Let us ask at what biaxial strain in the (0001) plane the volume per atom of MnFeGe (P6_3/mmc) equals 11.59 Å³, allowing a tolerance of 0.02 Å³. The answer comes from calculations with PBEsol, made in Quantum ESPRESSO 7.5. We are restricted to the settings -1, -0.5, 0, +0.5 and +1 %, since these are the only ones for which calculations can be run.

At 0 %, the starting point, the result is 11.68 Å³.

It helps here to recall that stretching a crystal usually gives it more volume. The value obtained so far is too high, so the next run uses -1 %, on the side this indicates, and yields 11.51 Å³.

A straight line through the last two runs reaches the target at about -0.53 %. The nearest setting available is -0.5 %, which gives 11.59 Å³.

The target of 11.59 Å³ is thus met within the tolerance, and the search ends.